To see where the mean nearest-neighbour distance of NbV3O8 (Cmmm) comes to 1.9522 Å within 0.0006 Å, I varied the shear strain between [001] and [100] and calculated each case with PET-OMat-S in UPET. Any run I do has to be at one of 0, +2.25, +4.5 and +6.75 %, as no other settings are possible.

My first run, at 0 %, gave 1.9646 Å.

The value from my first run was too high, and that run had used the last setting available in that direction. That left one side only, so I tried +2.25 % and got 1.9612 Å.

A straight line through the last two runs reaches the target at about +8.2 %. The nearest setting I could use was +6.75 %, and it gave 1.9526 Å.

This is close enough to 1.9522 Å, and the search ended with that run.

I have put all of these runs in a table below, in the order they were done.

```
strain (%),mean nearest-neighbour distance (Å)
0,1.9646
2.25,1.9612
6.75,1.9526
```